### Finding the pressure that gives Ti3Co3SiGe2 (P-6) a prescribed volume per atom

Calculations with PBEsol in Quantum ESPRESSO 7.5 are used to determine the pressure at which the volume per atom of Ti3Co3SiGe2 (P-6) equals 12.79 Å³, within 0.03 Å³. The settings at which a calculation may be performed are restricted to 0, 4, 8 and 12 GPa.

The first run, at 0 GPa, gives 13.04 Å³. The next setting is fixed by the observation that pressure lowers the volume per atom. As the present value is too high, the run is made at 8 GPa. It gives 12.54 Å³. A straight-line estimate from the last two runs gives approximately 4.0 GPa. The nearest possible setting, 4 GPa, is taken, and a value of 12.78 Å³ results. This value is accepted, as it lies within the tolerance of the target.